# Search over biaxial strain in the (001) plane for a target in-plane stress of Si (diamond)

This search looked for the biaxial strain in the (001) plane that brought the in-plane stress of Si (diamond) to 1.5 GPa, within 0.3 GPa, using PBEsol calculations in Quantum ESPRESSO 7.5. The settings open to the runs were limited to -2, -1, +1 and +2 %.

The first calculation was done at -1 % and gave -1.7 GPa.
The value so far was too low. Since more stretching needs more tensile stress, the next run used +2 %, which gave 3.2 GPa.
A linear estimate from the last two runs put the target at about +1.0 %, so the next run was at +1 %, the closest setting available. It gave 1.6 GPa.
The result matched the target of 1.5 GPa within the tolerance, and no further runs were made.